Selection among crystals that contain silicon by effective hole mass

Among 11 crystals that contain silicon, one with an effective hole mass of 2.05 mₑ is sought. The tolerance is 0.07 mₑ. Calculations run one by one with ABINIT 10.8.3 and PBEsol. The table below lists one value per candidate. That value is the band gap, taken from earlier calculations.

| candidate | structure | band gap (eV) |
|---|---|---|
| MgSiN2 | I-42d | 3.38 |
| ScNbSiGeO8 | I-4m2 | 3.14 |
| HfSiGeSnO8 | I-4m2 | 2.25 |
| Si8GeSnC10 | Pm | 0.94 |
| HfSi2GeO8 | I-4m2 | 1.63 |
| Hf2SiGeO8 | Cmm2 | 2.78 |
| HfNiSi | half-Heusler | 0.72 |
| Si3PbC4 | P-43m | 2.01 |
| Si2GeSnO8 | P-1 | 2.48 |
| Si2GeSnO8 | Pm | 2.29 |
| HfSiGeSnO8 | Imm2 | 2.29 |

Among crystals that contain silicon, a larger band gap mostly goes with a larger effective hole mass. This rule comes from earlier results. It is used to pick the next candidate.

The calculation for Si8GeSnC10 comes first. Its effective hole mass is 0.61 mₑ. The value is too low. The search moves to a larger band gap. For Si2GeSnO8 (P-1), with 2.48 eV, the result is 1.36 mₑ. A result that is too low calls for a larger band gap. The candidate ScNbSiGeO8 has 3.14 eV. It yields 3.20 mₑ. The linear estimate from the last two results is a band gap of roughly 2.73 eV. Hf2SiGeO8, with 2.78 eV, is the closest of those left, and its result is 2.07 mₑ. This crystal is the one that was looked for.